Finding the strain along [1-100] under uniaxial stress that gives ScAlN2 (R3m) a desired transverse speed of sound

Suppose we need the transverse speed of sound of ScAlN2 (R3m) to be 4.05 km/s, within 0.01 km/s. Calculations with PBEsol in Quantum ESPRESSO tell us which strain along [1-100] under uniaxial stress achieves this. Calculations are available only at the following settings: -1.6, -0.8, 0, +0.8 and +1.6 %.

We begin at +0.8 % and obtain 4.12 km/s. The value is too high, and the direction to move is not yet known, so a second run follows at 0 %. It yields 4.10 km/s. The last two runs, joined by a straight line, suggest about −2.00 %. We therefore try −1.6 %, the nearest available setting, which gives 3.96 km/s. A straight line through the last two runs reaches the target at about −0.57 %. The nearest available setting is −0.8 %, which gives 4.05 km/s. Since this agrees with 4.05 km/s within the tolerance, the search is complete after four runs.